Which of 12 crystals that contain germanium has an effective hole mass of 0.46 mₑ, within 0.02 mₑ? The effective hole mass is calculated one candidate at a time with rVV10 in Quantum ESPRESSO.

For each candidate, the band gap from earlier calculations is shown in the table.

```
candidate     structure  band gap (eV)
Sc2Ge2Se3S2       P-3m1           0.87
SiGeP2             P3m1           0.89
Sc2Ge2SeS4         P3m1           0.99
Ge2SeS           Pmn2_1           1.00
ScGeSnSbSe5        P3m1           0.50
GeBi2Sb2S7         P3m1           0.49
GeSnBi4Te8         C2/m           0.40
GeSb2Te2Se2         R3m           0.33
Ge2SeS           P2_1/m           1.11
Ge2Sn2TeSe2S         Pm           0.44
Sc2Ge2Se2S3        P3m1           0.98
GeSn3O4            P4mm           0.70
```

In earlier results for crystals that contain germanium, band gap and effective hole mass mostly rise together. We pick candidates with this in mind.

First candidate: Sc2Ge2Se2S3. Result: 0.71 mₑ. To bring the value down, a crystal with a smaller band gap is chosen. This is Sc2Ge2Se3S2 (0.87 eV), which gives 0.66 mₑ. A straight line through the last two results puts the target at a band gap of about 0.43 eV. Of those left, Ge2Sn2TeSe2S is nearest, with 0.44 eV. It gives 0.29 mₑ. A linear estimate from the last two results gives a band gap of about 0.64 eV. The closest remaining candidate is GeSn3O4 (0.70 eV), which gives 1.70 mₑ. Drawing a straight line through the last two results gives a band gap near 0.47 eV. Next is GeBi2Sb2S7, with 0.49 eV. It gives 0.40 mₑ. From a straight line through the last two points, the target lies near a band gap of 0.50 eV. We take ScGeSnSbSe5, at 0.50 eV, and get 0.45 mₑ. This crystal matches the target. No further candidates are needed.